On the share of Ge replaced by Si required for a given mean nearest-neighbour distance of Ge3N4 (Fd-3m)

The aim was a mean nearest-neighbour distance of 1.87 Å for Ge3N4 (Fd-3m), to within 0.01 Å, by adjusting the share of Ge replaced by Si. The calculations used PBE in the unnamed plane-wave code. The available settings are limited to 0, 33.3, 66.7, 83.3 and 100 %, so the answer has to be taken from among these.

At 100 %, the calculation gives 1.82 Å. An extreme setting was used first, and the value it produced is too low. The remaining options are all on one side, so the next run is at 83.3 %, with the result 1.83 Å.

Since the previous step helped but did not suffice, 33.3 % was tried next and gave 1.87 Å. This lies within the tolerance, so the search ends here.